For Ga4In2As5P (Pm), I look for the share of As replaced by Sb at which the formation energy comes to -0.1558 eV/atom, within 0.0080 eV/atom, using SevenNet-l3i5 in SevenNet 0.13.0. I can run the calculations at 0, 20, 60, 80 and 100 % and at no other settings.

At 0 %, the first run comes out at -0.3125 eV/atom. A value below the target came from the very first run, which used an extreme setting. Only the settings on the opposite side are left, and 60 % is tried next, giving -0.2056 eV/atom.

The linear estimate from the last two runs puts the target at about 88 %. At 80 %, the closest setting I can use, the value is -0.1812 eV/atom. The step helps but falls short, so 100 % is next. It gives -0.1557 eV/atom. It falls within the tolerance, which ends the search after four runs.